Here, 16 crystals that contain calcium are candidates, and the task is to find one whose formation energy is -2.9672 eV/atom, within 0.1000 eV/atom. Formation energy is calculated for each in turn with PBEsol in VASP.

Earlier calculations give the mean nearest-neighbour distance for each candidate, as listed below.

```json
[
  {"candidate": "SrCaTi2O6 (Amm2)", "mean nearest-neighbour distance (Å)": 2.012},
  {"candidate": "CaMn4O8 (R-3m)", "mean nearest-neighbour distance (Å)": 1.946},
  {"candidate": "SrCaCd4Bi4 (P2/m)", "mean nearest-neighbour distance (Å)": 3.018},
  {"candidate": "CaCu2GeSe4 (I-42m)", "mean nearest-neighbour distance (Å)": 2.450},
  {"candidate": "Ca3AsF3 (Pm-3m)", "mean nearest-neighbour distance (Å)": 2.662},
  {"candidate": "SrCaNb2O6 (P4/mmm)", "mean nearest-neighbour distance (Å)": 2.159},
  {"candidate": "CaZnS2 (Pmmn)", "mean nearest-neighbour distance (Å)": 2.556},
  {"candidate": "Ca2Mg4Se3S3 (P2/m)", "mean nearest-neighbour distance (Å)": 2.702},
  {"candidate": "Ca2TiMnO6 (Fm-3m)", "mean nearest-neighbour distance (Å)": 2.025},
  {"candidate": "Ca3Ag (Cu3Au type)", "mean nearest-neighbour distance (Å)": 3.509},
  {"candidate": "CaZrCo2O6 (P4/mmm)", "mean nearest-neighbour distance (Å)": 1.967},
  {"candidate": "Ca2SiO4 (P-3m1)", "mean nearest-neighbour distance (Å)": 1.801},
  {"candidate": "CaCdSn2 (Amm2)", "mean nearest-neighbour distance (Å)": 3.013},
  {"candidate": "CaCdPb (P-62m)", "mean nearest-neighbour distance (Å)": 3.075},
  {"candidate": "Ca4ZnO5 (R-3m)", "mean nearest-neighbour distance (Å)": 2.322},
  {"candidate": "Ca4CCl4 (I4/mmm)", "mean nearest-neighbour distance (Å)": 2.693}
]
```

Among crystals that contain calcium, a larger mean nearest-neighbour distance has mostly gone with a higher formation energy in earlier results. The search uses this as a guide. CaCu2GeSe4 is the first candidate. Its formation energy is -0.6025 eV/atom. Too high. Next comes Ca2SiO4, whose mean nearest-neighbour distance is smaller at 1.801 Å, and it gives -3.0391 eV/atom. That value lies within the tolerance, and the search among crystals ends here after two runs.